The study seeks the share of Sn replaced by Pb at which TiPtSn (half-Heusler) has a lattice parameter a of 6.2809 Å, within 0.0060 Å. We run MACE-MPA-0 in MACE to find it. Runs are available at 0, 25, 50, 75 and 100 % and at no other setting.

Our first run uses 75 % and returns 6.3153 Å. Since the value exceeds the target and one run gives no direction, we add a run at 100 %. It returns 6.3458 Å. A straight line through the last two runs reaches the target at about 47 %. The nearest available setting, 50 %, gives 6.2850 Å. The result lies within the tolerance, which ends the search after three runs.